This section searches 14 films with (11-20) faces for one with a surface energy of 0.51 J/m² to within 0.07 J/m², calculating the surface energy of each candidate in turn with r2SCAN+rVV10 in the unnamed plane-wave code.

The candidates and their mean nearest-neighbour distance, taken from earlier calculations:

```
candidate          crystal structure    film  mean nearest-neighbour distance (Å)
MgCN2(11-20)                P6_3/mmc   6.5 Å                                 1.44
LiOsO3(11-20)                   R-3c   7.6 Å                                 1.85
RbPb2AsBr2(11-20)              P-6m2   8.6 Å                                 3.01
SrTa2O6(11-20)                 P-31m  10.6 Å                                 1.97
ZnTe(11-20)                   P6_422  11.4 Å                                 2.61
NbN(11-20)                   WC type   5.8 Å                                 2.11
BaNiF6(11-20)                   R-3m  11.0 Å                                 1.89
CaClF(11-20)                P6_3/mmc   7.9 Å                                 2.41
Pb5Te3Se2(11-20)                R-3m   4.5 Å                                 2.93
CdPbTe2(11-20)                  R-3m  11.2 Å                                 2.95
Al2PN(11-20)                    P3m1   5.2 Å                                 1.96
LaI(11-20)                 NiAs type   9.9 Å                                 3.26
LiTaO3(11-20)                    R3c   7.8 Å                                 1.90
NaCoO2(11-20)                   R-3m   5.8 Å                                 1.95
```

Earlier results for films with (11-20) faces show that those with a larger mean nearest-neighbour distance mostly have a lower surface energy. This guides the choice of candidates.

Starting with Pb5Te3Se2(11-20) gives 0.34 J/m². Since the result falls short of the target, the search turns to ZnTe(11-20), whose mean nearest-neighbour distance is smaller, at 2.61 Å. Its result is 0.54 J/m². With a deviation from 0.51 J/m² inside the tolerance, this crystal is the one sought.